# Choosing the biaxial strain in the (0001) plane for NbAlN2 (P-3m1) to reach a set strain normal to the plane

For NbAlN2 (P-3m1), the aim is a strain normal to the plane of 0.394 % within 0.090 %. The biaxial strain in the (0001) plane is varied, and each setting is calculated with MACE-MPA-0 in MACE. The available settings for this search are -2.4, -1.2, +1.2 and +2.4 %, so the answer has to be taken from these alone.

The first run, at +2.4 %, gives −0.822 %. Because a crystal that is stretched in a plane usually gets thinner across it, a result that is too low tells us which side of the range to try next. We therefore choose −1.2 % and obtain 0.423 %. This is within the tolerance, and the search ends with two runs in total.